# Selecting among crystals of space group Pm-3n by their volume per atom

The aim is to find, among 10 crystals of space group Pm-3n, a crystal whose volume per atom is 12.22 Å³ to within 0.80 Å³. Candidates were calculated one after another using PBE in VASP. The table below lists the mean atomic mass of each candidate, which is already known.

```
candidate  mean atomic mass (u)
Cs3H                        100
Se                           79
B3C                          11
Zr                           91
Cu                           64
Sn3C                         92
Hg                          201
W3O                         142
Ge3N                         58
GaSb3                       109
```

Earlier results for crystals of space group Pm-3n show that those with a higher mean atomic mass mostly have a larger volume per atom. This tendency guides the choice of the next candidate.

The search begins with Zr, which gives 23.10 Å³.

To lower the result, a candidate with a lower mean atomic mass is needed. Cu, at 64 u, gives 12.32 Å³.

This is the crystal that was looked for, and the search concludes after two runs.